Determination of the biaxial strain in the (111) plane at which MgO (rock salt) attains a target band gap

Target: a band gap of 4.94 eV (tolerance 0.02 eV) for MgO (rock salt), adjusted through the biaxial strain in the (111) plane. Method: PBEsol, VASP. Calculations are available only at -3.6, -2.4, -1.2 and 0 %.

Starting at 0 %, the calculation gives 4.65 eV. An end setting was used first and its value is too low. Only one side is left to search, and -1.2 % comes next, with 4.80 eV. A linear estimate based on the last two runs gives about -2.3 %. Of the available settings, -2.4 % is closest. It yields 4.94 eV. With this result inside the tolerance, the search is complete. It required three runs.